## BiSb3Te2Se4 (Pm): adjusting biaxial strain in the (001) plane to reach a set volume per atom

We looked for the biaxial strain in the (001) plane at which BiSb3Te2Se4 (Pm) has a volume per atom of 28.68 Å³, to within 0.03 Å³, using PBE+D3(BJ) in VASP. The possible settings were 0, +0.8, +1.6 and +2.4 %, and runs were restricted to these.

The first run, at 0 %, gave 28.48 Å³. Because stretching a crystal usually gives it more volume and the last result was too low, the next setting followed directly: +0.8 %. Its run gave 28.69 Å³. That result met the target of 28.68 Å³, and no further runs were made.